# Finding the biaxial strain in the (001) plane that gives Al2O3 (C2/m) the wanted minimum direct gap

The goal is to find the biaxial strain in the (001) plane at which the minimum direct gap for Al2O3 (C2/m) comes to 5.31 eV, within 0.01 eV. I ran PBE calculations in Quantum ESPRESSO 7.5 at several settings. The crystal structures were relaxed beforehand with a different method, PBEsol. For reference, the setup only allows runs at -4.5, -3, -1.5 and 0 %.

The first run, at 0 %, gives 4.96 eV. Since the first run used an extreme setting and its value was too low, the search can only move one way from there. The next run, with −1.5 %, gave 5.17 eV. A straight-line fit to the last two runs points to about −2.5 %. The nearest setting is −3 %, with a result of 5.32 eV. This one is inside the tolerance, which ends the search.